# The volume per atom of Ba2NbBiO6 (P4/mmm) as a function of pressure: locating a target value

We want to find the pressure at which Ba2NbBiO6 (P4/mmm) has a volume per atom of 14.88 Å³, to within 0.05 Å³. The calculations are done with r2SCAN+D3(BJ)-ATM in the unnamed code. Keep in mind that calculations are possible at 0, 2.5, 5, 7.5 and 10 GPa and at no other settings.

We start at 0 GPa and obtain 15.69 Å³. Known from physics: pressure lowers the volume per atom. With the current value too high, the search moves to 5 GPa and obtains 15.14 Å³. From a linear estimate through the two most recent runs, the target should lie at about 7.4 GPa. The next run is at 7.5 GPa, the nearest available setting, and gives 14.90 Å³. With this, the target of 14.88 Å³ is met within the tolerance, and the search stops.